The minimum direct gap of Zn2CdO3 (Imm2) should come to 0.50 eV, within 0.04 eV. The thickness of a film with (010) faces that achieves this is sought with PBE in GPAW. Runs are possible only at 5.1, 10.2, 15.3 and 20.4 Å.

Run one: 10.2 Å, giving 0.82 eV.

The value exceeds the target. To find the direction, a second run is made at 5.1 Å. Result: 1.27 eV.

That moved away from the target. On the other side, at 20.4 Å, the value is 0.50 eV.

Close enough to 0.50 eV. The search stops after three runs.